At what biaxial strain in the (010) plane does the density of Zr2Hf5N7 (C2/m) come to 12.120 g/cm³, to within 0.020 g/cm³? I looked for it with PET-OMAD-S, run in UPET. Any run would have to use one of -1, 0, +1 and +2 %.

The first run, at +1 %, gives 11.963 g/cm³.

The current value is too low. The relevant fact here is that stretching a crystal usually lowers its density. Following it, the next setting is 0 %. That run gives 12.111 g/cm³. That is within the tolerance, so the search stops here.